Which of the crystals that contain cadmium reaches a target Debye temperature

The question is which of 13 crystals that contain cadmium has a Debye temperature of 240.2 K, to within 4.0 K. We answer it with PET-MAD-S 1.6 calculations in UPET, one candidate at a time. Earlier calculations provide the mean nearest-neighbour distance for every candidate, as the following table shows.

| candidate | structure | mean nearest-neighbour distance (Å) |
|---|---|---|
| Mg3CdTe2SeS | Pmm2 | 2.606 |
| Cd2Sb2O7 | C2/m | 1.954 |
| Mg3Cd5SeS7 | R3m | 2.501 |
| Mg3CdTe3S | Pmm2 | 2.648 |
| Cs2CdPbBr6 | Fm-3m | 3.042 |
| Mg4Cd5HgTe10 | C222 | 2.812 |
| ZnCdHgSe3 | P3m1 | 2.560 |
| Cd4Hg2Te4SeS | C2 | 2.720 |
| MgCdHgSe3 | P3m1 | 2.622 |
| Cd4HgTe5 | P3m1 | 2.838 |
| Cd2SnPbP4 | I-4 | 2.551 |
| CdHgTeSe | R3m | 2.724 |
| MgZnCd4S6 | P3m1 | 2.466 |

In earlier results for crystals that contain cadmium, the Debye temperature is mostly lower where the mean nearest-neighbour distance is larger. This guides which candidate we examine next.

1. The first candidate, ZnCdHgSe3, gives 186.8 K.
2. To bring the value up, we select Mg3Cd5SeS7, whose mean nearest-neighbour distance of 2.501 Å is smaller, and obtain 235.3 K.
3. Being below the target, this points to a crystal with a smaller mean nearest-neighbour distance, and MgZnCd4S6, at 2.466 Å, yields 239.0 K.

This crystal therefore matches the target of 240.2 K, and the search stops after three runs.